# Target volume per atom of GeS2 (I-42d): determination of the biaxial strain in the (110) plane

Calculations with PBEsol in GPAW determine the biaxial strain in the (110) plane at which the volume per atom of GeS2 (I-42d) comes to 23.1 Å³, within 0.1 Å³. Runs can be performed at -1.2, 0, +1.2 and +2.4 % and at no other setting.

The first run, at +1.2 %, gives 23.6 Å³.

With the value too high and given that stretching a crystal usually gives it more volume, the next run uses -1.2 %. It gives 23.1 Å³. The target 23.1 Å³ is met within the tolerance, which ends the search after two runs.